How to search crystals of space group F-43m for a target density

We have 10 crystals of space group F-43m, and we want to find one with a density of 6.1 g/cm³, within 0.2 g/cm³. The density is calculated with MS-B86bl in VASP 6.6.1, one candidate at a time. To guide the search, we can use the mean atomic mass, which is known for all candidates. Here it is:

| candidate | mean atomic mass (u) |
|---|---|
| HfTiAl4 | 56 |
| ZrInNi4 | 73 |
| SiPb6O8 | 93 |
| TiAlCuRh | 60 |
| TiAlCuPt | 83 |
| Cu6SiO8 | 36 |
| ZrNi4Sn | 74 |
| TiAlCuIr | 83 |
| SiSn6O8 | 58 |
| SiGe6O8 | 39 |

Among crystals of space group F-43m, a higher mean atomic mass mostly goes together with a higher density, as earlier results show. This gives us a useful hint for choosing the next candidate.

Our first choice is ZrInNi4, and the calculation gives 9.1 g/cm³. Since the value exceeds the target, the next candidate should have a lower mean atomic mass. The calculation for SiSn6O8, whose mean atomic mass is 58 u, gives 5.1 g/cm³. A linear estimate from the last two results suggests a mean atomic mass of about 62 u. Among the crystals still left, TiAlCuRh is nearest, at 60 u. Its result is 7.2 g/cm³. The search has now run its course without finding the crystal it was looking for. Based on the results and the rule we followed, the mean atomic mass of that crystal should lie between 58 u and 60 u. The remaining candidates all lie outside this range. For reference, the closest result was that of SiSn6O8, at 5.1 g/cm³.